We look for the share of Pd replaced by Pt at which PdSeS (P2_1/c) has a volume per atom of 21.610 Å³. A result within 0.070 Å³ of this counts as a match. All runs use PBEsol in VASP. We cannot choose any setting we like here. The only ones we can run are 0, 25, 50, 75 and 100 %.

The first run, at 0 %, gives 20.099 Å³. A value that is too low at an extreme setting narrows the search a good deal: only the settings on one side are left. Following this, we move on to 50 %. The calculation gives 20.978 Å³.

A linear estimate from the last two runs puts the target at about 86 %. The nearest setting we can use is 75 %, which gives 21.260 Å³. That step helped, but the target is still ahead. We continue in the same direction to 100 %, which gives 21.566 Å³. This run, at 100 %, gives 21.566 Å³ and so meets the target. We are done after four runs.

It helps to see all the runs side by side, so they are summarized below in the order in which they were done.

```
share replaced (%)  volume per atom (Å³)
0                                 20.099
50                                20.978
75                                21.260
100                               21.566
```